The question is which of 13 films that contain calcium has a surface energy of 0.34 J/m², within 0.04 J/m². The surface energy is calculated with SevenNet-0 in SevenNet, one candidate at a time. Earlier calculations give the mean nearest-neighbour distance of every candidate, listed below.

```
candidate,crystal structure,film,mean nearest-neighbour distance (Å)
CaLaAlO4(100),I4mm,7.5 Å,2.02
CaMnSi(100),P4/nmm,3.9 Å,2.54
CaZrO3(100),Pnma,5.8 Å,2.07
CaZn2Si2(100),Imm2,8.2 Å,2.60
CaBi2(001),Cmcm,11.3 Å,3.17
Ca2CuO3(100),Immm,4.8 Å,2.01
CaSi2(11-20),R-3m,9.5 Å,2.61
SrCaPBr(110),P4/mmm,6.1 Å,2.97
CaFe2As2(100),I4/mmm,5.9 Å,2.42
CaGe2(11-20),R-3m,6.0 Å,2.70
CaCu2O3(100),Pmmn,6.1 Å,1.93
SrCa3(111),Cu3Au type,12.9 Å,3.90
CaRuO3(100),Pnma,5.5 Å,2.00
```

To pick the next candidate, it helps that earlier results for films that contain calcium show the surface energy mostly falling as the mean nearest-neighbour distance rises: a larger mean nearest-neighbour distance tends to mean a lower surface energy. First up is CaGe2(11-20), which gives 0.51 J/m². Too high. Moving to a larger mean nearest-neighbour distance, the next candidate is SrCaPBr(110) at 2.97 Å, giving 0.30 J/m². With that, the search is over, since this crystal meets the target within tolerance.